Calculations with GPAW 26.7.0 at the PBEsol level were carried out candidate by candidate to find which of 11 films with (11-20) faces has a surface energy of 2.25 J/m² within 0.04 J/m².

Table entries below give the mean nearest-neighbour distance of each candidate as known from earlier calculations.

| candidate | crystal structure | film | mean nearest-neighbour distance (Å) |
|---|---|---|---|
| AlIn2AsP2(11-20) | P3m1 | 4.1 Å | 2.421 |
| Cd2TeS(11-20) | P3m1 | 8.7 Å | 2.548 |
| YNbSN2(11-20) | P-6m2 | 7.3 Å | 2.119 |
| Ge3Sn2C(11-20) | P3m1 | 7.9 Å | 2.289 |
| TiSiC2(11-20) | R3m | 4.8 Å | 1.875 |
| Tl3AsSe3(11-20) | R3m | 4.9 Å | 2.655 |
| Pb2TeS(11-20) | P3m1 | 8.6 Å | 2.833 |
| Ni2BiAs(11-20) | P-6m2 | 3.8 Å | 2.362 |
| GeTe(11-20) | R3m | 8.3 Å | 2.770 |
| CrCuSe2(11-20) | R3m | 5.5 Å | 2.369 |
| MgGeN2(11-20) | P3m1 | 11.2 Å | 1.869 |

In earlier results for films with (11-20) faces, crystals with a larger mean nearest-neighbour distance mostly had a lower surface energy, which guides the selection here.

For the first candidate, CrCuSe2(11-20), the calculation gives 0.60 J/m². With the result below the target, we turned to TiSiC2(11-20), whose mean nearest-neighbour distance of 1.875 Å is smaller, and found 2.27 J/m². This matches the target of 2.25 J/m² within the tolerance, so this crystal is the one in question.